Among 12 crystals of four elements, we are looking for one with a density of states near the Fermi level of 0.626 states/eV per atom, within 0.020 states/eV per atom. We compute the density of states near the Fermi level for one crystal after another, using revPBE in FLEUR. One thing to keep in mind is that the structures were relaxed with LDA before these calculations were done.

The mean atomic mass is known for each crystal on the list:

```
candidate,structure,mean atomic mass (u)
TiRu2MoN2,P4mm,62.33
TiNi2PdSi4,Pm,48.00
MnRh3B2C2,P-6m2,51.16
MnAu3B2C2,P-6m2,86.44
Nb2W3C2N3,Pm,80.34
Ni2AuPtSi2,P3m1,94.27
ZrVSiN,R3m,46.06
Cu3Ag2AuSn2,Pm,105.10
HfTaNb2N4,P2/m,75.16
ZrWSiN,R3m,79.29
Ni2PdPtSi2,P3m1,79.18
TiRu2WN2,P4mm,76.98
```

To choose the next candidate, we lean on earlier results for crystals of four elements, which show that those with a higher mean atomic mass mostly have a lower density of states near the Fermi level. First up is TiNi2PdSi4, with a density of states near the Fermi level of 0.558 states/eV per atom. With the value below the target, ZrVSiN is tried next for its lower mean atomic mass of 46.06 u. The result is 0.625 states/eV per atom. That matches the target of 0.626 states/eV per atom, and we can stop after two runs.